We are looking for a crystal with a density of 3.09 g/cm³, give or take 0.40 g/cm³, among 12 crystals of two elements. Each candidate is calculated in turn with PBE, using VASP.

Below, for each candidate, is its mean atomic mass, which is known beforehand.

```
candidate,structure,mean atomic mass (u)
Zn7O,P3m1,59.2
Ca3Nb,P6_3/mmc,53.3
KAl2,fluorite,31.0
B3C,P1,11.1
AlO2,P-4n2,19.7
SiB2,R3m,16.6
BiO,zinc blende,112.5
W3B,ReO3 type,140.6
Ni3Si,Fmm2,51.0
CsI4,F-43m,128.1
Ir4W,P4/mmm,190.5
HfB3,P6/mmm,52.7
```

Among crystals of two elements, a higher mean atomic mass has mostly gone with a higher density in earlier results. The search uses this as a guide.

Starting with Zn7O: 6.59 g/cm³. Above target, hence a candidate with a lower mean atomic mass: AlO2, with 19.7 u, giving 2.98 g/cm³. This crystal meets the target of 3.09 g/cm³, so no further candidates need checking.